Finding the pressure that gives LuPO4 (I4_1/amd) a chosen linear thermal expansion coefficient at 300 K

We want to find the pressure at which LuPO4 (I4_1/amd) has a linear thermal expansion coefficient at 300 K of 3.3 ×10⁻⁶/K, within 0.1 ×10⁻⁶/K. To find it, we use calculations with PBEsol, carried out in VASP. Calculations are available only at the following settings: 0, 3, 6 and 12 GPa.

Our starting point is 3 GPa, which gives 3.7 ×10⁻⁶/K. This lies above the target. To learn which way the value moves, we add a run at 0 GPa, and it gives 4.5 ×10⁻⁶/K. That moved away from the target. We therefore turn to the other side and run at 12 GPa, which gives 2.0 ×10⁻⁶/K. If we draw a straight line through the last two results, it meets the target near 5.8 GPa. We run at 6 GPa, the closest setting available, and obtain 3.1 ×10⁻⁶/K. Since 3 GPa and 6 GPa are adjacent settings and their results bracket 3.3 ×10⁻⁶/K without either being close enough, no setting satisfies the target. The best we can do is 6 GPa, which gives 3.1 ×10⁻⁶/K. A straight line through the two results crosses the target near 5.0 GPa.

The table below lists all of these runs in the order in which they were made.

```
pressure (GPa)  linear thermal expansion at 300 K (×10⁻⁶/K)
3                                                       3.7
0                                                       4.5
12                                                      2.0
6                                                       3.1
```